**Crystals of space group Pm screened for a target Debye temperature**

Among 13 crystals of space group Pm, one with a Debye temperature of 247.86 K to within 10.00 K was sought. Candidates were calculated one at a time with PET-OMat-S in UPET.

The mean nearest-neighbour distance of each candidate, known from earlier calculations, is listed in the following table.

```
candidate	mean nearest-neighbour distance (Å)
Ta5Nb2WC6	2.1897
Nb3Ni3Si2GeSn	2.4037
Sc3AlGa4As8	2.5168
Zr2Hf4C5N	2.3096
HfTa2WSi4	2.5338
Co6NiPd	2.4784
Co2NiPdGe4	2.3796
Ga2In2SbAs3	2.5672
AlIn2AsN4	1.9619
Ta7NbC2N2	2.1811
CoPdSiGe	2.3618
Mg4Cd4Te5Se3	2.7130
TaNbN2	2.0852
```

Among crystals of space group Pm, a larger mean nearest-neighbour distance has mostly gone with a lower Debye temperature in earlier results, and the choice of candidates follows this trend. To begin, CoPdSiGe is taken, giving a Debye temperature of 386.42 K. The value lies above the target. The search therefore moves to Ga2In2SbAs3, whose mean nearest-neighbour distance of 2.5672 Å is larger, and obtains 248.65 K. Because this result lies within the tolerance, this crystal is the one sought, identified after two runs.